At which biaxial strain in the (010) plane does the density of TiAl2NiCu4 (Pmmm) come to 6.717 g/cm³, within 0.010 g/cm³? Calculations with r2SCAN, run in the unnamed plane-wave code, are used to find out. Runs can be carried out at -2, -1, 0, +1 and +2 %, and nowhere in between.

A first run at -2 % yields 6.907 g/cm³.

At this stage the result is too high. It is known that stretching a crystal usually lowers its density, so the search moved to 0 %, which gave 6.783 g/cm³.

A linear estimate from the last two runs puts the target at roughly +1.1 %. The closest setting available is +1 %, and it gives 6.712 g/cm³.

The target is met at +1 %, where the value is 6.712 g/cm³. The search took three runs.